### The lattice parameter b of Si2N2O (Cmc2_1) as a function of pressure

For Si2N2O (Cmc2_1), the pressure is sought at which the lattice parameter b equals 5.4643 Å to within 0.0200 Å. The calculations employ PBE and were run in VASP 6.6.1. Only the settings 0, 5, 10 and 15 GPa are open to calculation in the present work.

The initial run was made at 0 GPa and produced 5.5476 Å. The value obtained so far is too high. Since pressure usually shortens the lattice parameters, the next run was made at 5 GPa, which gives 5.4518 Å. This lies within the tolerance of the target, and the search is concluded after two runs.